### Looking among crystals of space group P-4m2 for a given maximum zone-centre phonon frequency without LO shift

We want to find, among 13 crystals of space group P-4m2, a crystal whose maximum zone-centre phonon frequency without LO shift is 443.20 cm⁻¹, allowing 10.00 cm⁻¹. The maximum zone-centre phonon frequency without LO shift is calculated for one candidate after another with r2SCAN in the unnamed code. Before choosing, we list the bulk modulus of each candidate, which earlier calculations have already provided.

| candidate | bulk modulus (GPa) |
|---|---|
| Al3CuP2Se2 | 81.02 |
| GeSn2C | 80.25 |
| Si3C | 132.42 |
| GaBP2 | 118.47 |
| Gd2O3 | 112.56 |
| AlInAs2 | 66.42 |
| B2PN | 231.08 |
| GaAlP2 | 89.15 |
| Al2SbAs | 64.24 |
| SiGe3 | 78.11 |
| AlBP2 | 117.02 |
| GaInAs2 | 63.95 |
| InBP2 | 100.66 |

For crystals of space group P-4m2, earlier results suggest that where the bulk modulus is higher, the maximum zone-centre phonon frequency without LO shift is mostly higher as well. That points us toward the next candidate.

First we calculate AlBP2 and obtain 671.87 cm⁻¹. The result exceeds the target. Next comes GaInAs2, with a lower bulk modulus of 63.95 GPa, and it gives 243.35 cm⁻¹. The straight line through the two most recent results meets the target at a bulk modulus near 88.70 GPa. So GaAlP2 is next, at 89.15 GPa, and it gives 438.49 cm⁻¹. This crystal satisfies the requirement, and we can stop after three runs.